# Screening crystals that contain germanium for a target mean nearest-neighbour distance

There are 10 crystals that contain germanium. We need one with a mean nearest-neighbour distance of 1.8569 Å within 0.0300 Å. Each candidate is run separately with SevenNet-0 in SevenNet 0.13.0.

The mean atomic mass of each candidate is already known:

| candidate | structure | mean atomic mass (u) |
|---|---|---|
| Mg2Zn2SiGeO8 | Imm2 | 29.1 |
| Al2GeSnO6 | R3 | 34.1 |
| Si5Ge3 | R3m | 44.8 |
| Zr3Co3SiGe2 | P-6 | 69.3 |
| Zn3GeO4 | R3m | 41.6 |
| Ti4Si7Ge | C2 | 38.4 |
| HfVGe2 | P4/mmm | 93.7 |
| ZrHf2GeO8 | Pmm2 | 54.1 |
| PtRuSiGe | Pmc2_1 | 99.2 |
| Si2GeSnO8 | Pmmm | 31.3 |

Earlier results for crystals that contain germanium show that a higher mean atomic mass mostly goes with a larger mean nearest-neighbour distance. This guides the choice.

Zr3Co3SiGe2 is calculated first and gives 2.5406 Å. Too high. We choose Mg2Zn2SiGeO8, with a lower mean atomic mass of 29.1 u. It gives 1.8372 Å. This crystal fits the target 1.8569 Å. The search ends here, after two runs.